### Choosing the strain along [010] under uniaxial stress that gives W2MoO9 (Cmmm) a target uniaxial stress

Suppose we need W2MoO9 (Cmmm) with a uniaxial stress of −7.635 GPa, within 0.700 GPa. Which strain along [010] under uniaxial stress achieves this? Calculations with PET-MAD-S 1.6 in UPET 0.3.1 will tell. Calculations are available only at the following settings: -2, -1, +1 and +2 %.

The first run, at +2 %, gives 6.454 GPa. The value so far is too high. Because more stretching needs more tensile stress, the next setting should lie on the side this indicates, so we try −1 %. It gives −3.551 GPa. The linear estimate from the last two runs is about −2.2 %. Taking the nearest setting, −2 %, we find −7.482 GPa. Since this result is within the tolerance of the target, no further run is needed.